Which of 10 crystals of space group P6_3/mmc has a volume per atom of 26.995 Å³, within 0.500 Å³? To find out, I calculated the volume per atom with PET-OMAD-S in UPET 0.3.1 for one candidate after another.

Each candidate is listed below with its mean atomic mass, known in advance.

```
candidate	mean atomic mass (u)
V2PC	36.22
Hf3Si2	118.33
Ba3Nb2PbO9	63.27
Ga2Re	108.55
SrAuSb	135.45
ScInS2	55.97
GaInTe3	113.47
CaGa2P2	48.29
Sc2InC	54.19
Zr2CS	56.63
```

The choice of candidates follows earlier results for crystals of space group P6_3/mmc: there, those whose mean atomic mass is higher mostly have a volume per atom that is larger as well.

I calculated Hf3Si2 first. The result was 20.783 Å³. The value lies below the target, so I went on to SrAuSb, whose mean atomic mass is higher (135.45 u). It gave 27.229 Å³. That matches the target of 26.995 Å³ within the tolerance, which makes this crystal the one sought. The search took two runs.